**Searching crystals of space group C2 that contain oxygen for a wanted band gap**

Using PBE in Quantum ESPRESSO, we calculate the band gap of 10 crystals of space group C2 that contain oxygen one by one until we find a band gap of 2.4 eV within 0.1 eV. The formation energy of every candidate is already known from previous calculations. The values are collected here:

```
candidate,formation energy (eV/atom)
Zr6TiGeO16,-3.14
MgSc4HfIn2O12,-2.80
RbAgBi2O4,-1.00
Cs2BiPO4,-1.48
SiGe2SnO8,-1.82
Au2AsPO8,-0.98
SiGe3O8,-1.89
Li6TaNbO16,-1.39
SnCO4,-1.15
ZrSiGe2O8,-2.27
```

For crystals of space group C2 that contain oxygen, earlier results suggest a simple rule: a higher formation energy usually means a smaller band gap. We let this rule steer the search. Our first candidate, SiGe3O8, gives 3.6 eV. The value exceeds the target, so Au2AsPO8, with a higher formation energy of −0.98 eV/atom, comes next and gives 1.7 eV. From the last two results, a linear estimate gives a formation energy of about −1.32 eV/atom. Among the crystals not yet calculated, Li6TaNbO16 is closest with −1.39 eV/atom. Its result is 2.4 eV. This is the crystal that meets the target of 2.4 eV, so the search is complete.